Calculations with MACE-MPA-0 in MACE 0.3.16 are used to find the biaxial strain in its plane at which MnBi2S4 (single layer) has a film height of 9.735 Å, within 0.010 Å. Only the settings -1, -0.5, 0, +0.5 and +1 % are available for runs.

At −1 %, a value of 9.855 Å is obtained in the first run.

0 % was chosen next and gave 9.733 Å. It was selected because the first run, made at an extreme setting, gave a value that was too high, which leaves only the settings on one side. This is within the tolerance, and the search ends after two runs.